## Finding the strain along [010] under uniaxial stress that gives W3MoSe8 (Pmm2) a set band gap

For W3MoSe8 (Pmm2), the strain along [010] under uniaxial stress that gives a band gap of 1.34 eV, within 0.02 eV, is sought with GFN1-xTB calculations in tblite 0.8.0. Available settings for runs: 0, +1.2, +2.4 and +3.6 %, and none in between.

The first run, at +2.4 %, gives 1.37 eV. This is above the target. To find the direction, a second run follows at 0 %, giving 1.20 eV. One side of the target is at 0 %, the other at +2.4 %. The run at +1.2 %, between them, gives 1.29 eV. No setting meets the target of 1.34 eV. It lies between the results of the neighbouring settings +1.2 % and +2.4 %, but neither is within tolerance. The closest is +2.4 %, at 1.37 eV. A straight line between the two results reaches the target at about +1.9 %.